Using PBEsol in VASP 6.6.1, the minimum direct gap is calculated for candidates from a set of 8 crystals that contain indium, one after another, until one reaches 1.5 eV within 0.1 eV.

The table lists each candidate together with its mean atomic mass, which is already known.

| candidate | structure | mean atomic mass (u) |
|---|---|---|
| AlGaIn2S6 | P-6m2 | 52 |
| InAgS2 | I-42d | 72 |
| SrTiIn2O6 | R32 | 46 |
| InP | wurtzite | 73 |
| LaIn2N3 | P-3m1 | 68 |
| ScAlGa4In2O12 | P1 | 39 |
| Sc6InN7 | R-3m | 34 |
| Sc2InN3 | I4/mmm | 41 |

The choice is guided by earlier results for crystals that contain indium, in which a higher mean atomic mass was mostly accompanied by a smaller minimum direct gap.

The search begins with ScAlGa4In2O12, and the calculation gives 2.1 eV.

The result lies above the target, so the search turns to AlGaIn2S6, whose mean atomic mass of 52 u is higher. Its calculated value is 0.4 eV.

The last two results, joined by a straight line, indicate a mean atomic mass of about 44 u. The next candidate is therefore SrTiIn2O6, whose mean atomic mass of 46 u is closest, and the calculation gives 2.0 eV.

The search ended without a match. Judging from the results so far and the rule that guided the search, the sought crystal should have a mean atomic mass between 46 u and 52 u, but none of the untried candidates falls in that range. The closest result, 2.0 eV, belonged to SrTiIn2O6.